### A screen of crystals that contain boron for a chosen minimum direct gap

Among 12 crystals that contain boron, we looked for one with a minimum direct gap of 3.6 eV, within 0.3 eV. The minimum direct gap was calculated with SCAN in VASP, candidate by candidate. We started from earlier results. The table gives the volume per atom for each candidate.

```
candidate  structure  volume per atom (Å³)
BN          wurtzite                  5.88
In2BN3          P3m1                 12.35
ScBN2          P-4m2                  9.70
BP          wurtzite                 11.56
LaScB2O6         R-3                 11.74
B5Sb2P3          R3m                 14.12
CaPtB2O6         R-3                 10.61
Al2BP3          P3m1                 17.49
B5As4P           R3m                 13.22
B2O3          Cmc2_1                  7.43
AlB3N4         P-43m                  6.95
AlBN2            R3m                  8.17
```

For crystals that contain boron, earlier data linked volume per atom and minimum direct gap. A larger volume per atom mostly came with a smaller minimum direct gap. That guided which candidate we tried.

The search began with In2BN3, which gave 0.5 eV.

The result was below the target. We chose AlBN2, whose volume per atom was smaller at 8.17 Å³. It gave 4.6 eV.

The linear estimate gave a volume per atom of about 9.19 Å³. ScBN2, at 9.70 Å³, was the nearest candidate left. Its result was 1.0 eV.

The search ended without a match. The results so far and the search rule put the wanted volume per atom between 8.17 Å³ and 9.70 Å³. No untried candidate lay in that range. The closest result was that of AlBN2, at 4.6 eV.